Worked exercise: screening crystals that contain germanium for a given minimum direct gap

The target was a minimum direct gap of 2.128 eV, with a tolerance of 0.100 eV, and the candidates were 11 crystals that contain germanium. Each run used PBEsol in Quantum ESPRESSO and covered a single candidate. The calculations started from structures that had been relaxed with PBE. The table below listed the candidates with their mean atomic mass, which was known before the search began.

```
candidate    structure  mean atomic mass (u)
Al2CdGeO6           R3                  33.5
Ba2GeO4         I4/mmm                  58.8
Si2Ge             P3m1                  42.9
GeSnO4            Cmmm                  42.6
SrGeO3             R32                  41.6
Ge3SnO8           Pmmm                  38.7
Mg2HfGeO6           R3                  39.6
SiGe2SnO8           P3                  35.0
ZnGeO3            C2/c                  37.2
SiGe       zinc blende                  50.4
GeSnTeSe            Cm                  99.5
```

Among crystals that contain germanium, earlier results showed that the minimum direct gap was mostly smaller where the mean atomic mass was higher. The search followed this trend.

1. The search started with SiGe2SnO8. Its minimum direct gap was 3.014 eV.
2. The last value exceeded the target, so SiGe, with its higher mean atomic mass of 50.4 u, was calculated next, giving 1.318 eV.
3. Treating the last two results as lying on a straight line suggested a mean atomic mass of about 43.0 u, so Si2Ge, with 42.9 u, was calculated next, yielding 1.035 eV.
4. The rule of thumb failed for Si2Ge, whose result moved away from the target. Since mean atomic mass evidently did not settle the matter alone, we carried on. Since the value was below the target, the search moved to a lower mean atomic mass with ZnGeO3, at 37.2 u, which gave 2.125 eV.

The result was within the tolerance of the target, which identified this crystal as the one sought.